Calculations with PBEsol in VASP were run on one candidate at a time to find which of 15 crystals of space group Cm had an effective electron mass of 0.71 mₑ, within 0.03 mₑ.

Values of minimum direct gap for each candidate, taken from earlier calculations, were as follows.

| candidate | minimum direct gap (eV) |
|---|---|
| Al3B3P2N4 | 1.6 |
| ZrWMoO8 | 2.8 |
| CdPbSe2 | 1.0 |
| MgCd5SeS5 | 1.2 |
| Mg3HgO4 | 0.6 |
| YSc5InN7 | 1.0 |
| ZnCdSi2O6 | 1.4 |
| Al4In2Sb3As3 | 0.3 |
| Al2Ga5InAs8 | 0.3 |
| Zn5PbSe4S2 | 1.5 |
| Sc2InBiO6 | 2.8 |
| Al7GaSb4As4 | 0.4 |
| Mg3Cd3Te5Se | 1.2 |
| MgZnCd3Te5 | 1.0 |
| AlInO3 | 2.1 |

Candidates were picked using a trend seen in earlier results for crystals of space group Cm, where those with a larger minimum direct gap mostly showed a larger effective electron mass.

1. The first calculation, for Al7GaSb4As4, gave 0.12 mₑ.
2. The value was too low. The search moved to a larger minimum direct gap with Al3B3P2N4 (1.6 eV), which gave 0.73 mₑ.

With a result within the tolerance around the target of 0.71 mₑ, this crystal was taken as the match after two runs.